# A search of crystals of four elements for a given bulk modulus

The target is a bulk modulus of 164.4 GPa, within 6.0 GPa, among 12 crystals of four elements. Calculations with PET-MAD-S 1.6+D3(BJ) in UPET were done for one candidate at a time.

The following table shows the volume per atom of each candidate, which was obtained in earlier calculations.

| candidate | volume per atom (Å³) |
|---|---|
| YSc2InN4 (R3m) | 12.26 |
| NbReMoS6 (Cm) | 18.10 |
| TaVCdO6 (P-1) | 12.39 |
| AlGaInN3 (P3m1) | 12.27 |
| Rb2B2SeS5 (P2_1) | 23.16 |
| In6SbAsP4 (Cm) | 27.12 |
| Al2In2BAs5 (Cm) | 22.42 |
| Mg2Cd4TeS5 (P3m1) | 25.58 |
| BiSb3Te2Se4 (Pm) | 29.29 |
| W3MoS6O2 (Cm) | 16.65 |
| Mo4TeSe2S5 (Pm) | 19.47 |
| GaCuW2O8 (P2) | 10.61 |

Among crystals of four elements, previous results show that the bulk modulus is mostly lower where the volume per atom is larger, so the choice was guided by the volume per atom.

First, TaVCdO6 was calculated, and the result is 113.5 GPa. The value is below the target, so the next candidate has a smaller volume per atom. This is GaCuW2O8 (10.61 Å³), which gives 163.4 GPa. This is close enough to 164.4 GPa to meet the tolerance, so this crystal is the one that was wanted.